Finding a target shear modulus among crystals of three elements

The task is to find, among 11 crystals of three elements, one with a shear modulus of 28.42 GPa, within 2.00 GPa. Candidates are calculated one by one with MACE-MPA-0 in MACE. The table lists the volume per atom of each candidate. The values come from earlier calculations.

| candidate | volume per atom (Å³) |
|---|---|
| MgCo5O6 (Cm) | 12.4 |
| Nb2AgRu (P4/mmm) | 17.0 |
| Al2InAs3 (Cm) | 25.3 |
| Si5Ge6Sn (Cm) | 22.8 |
| HoOs2Sn2 (I4/mmm) | 21.6 |
| SiSn2Pb (R3m) | 32.8 |
| SnSiO3 (cubic perovskite) | 10.4 |
| CoCuAu (P3m1) | 14.0 |
| Ti2NbN3 (Immm) | 10.0 |
| TiMoN (I-4m2) | 12.2 |
| Li2PtO2 (Immm) | 10.9 |

Earlier results for crystals of three elements show a trend. Those with a larger volume per atom mostly have a lower shear modulus. This guides the choice.

1. Start with CoCuAu. Result: 47.26 GPa.
2. The last result is too high. So a crystal with a larger volume per atom is next: Nb2AgRu, with 17.0 Å³. It gives 55.42 GPa.
3. For Nb2AgRu the value went the wrong way. The rule of thumb failed here. The volume per atom is not the only factor. The search continues. Since the result is too high, the next candidate has a larger volume per atom. This is Si5Ge6Sn, with 22.8 Å³. Its result: 35.72 GPa.
4. From the last two results, a straight line gives a volume per atom of about 24.9 Å³. The candidate Al2InAs3, at 25.3 Å³, is nearest. It gives 29.35 GPa.

The result is within the tolerance. The search ends with this crystal.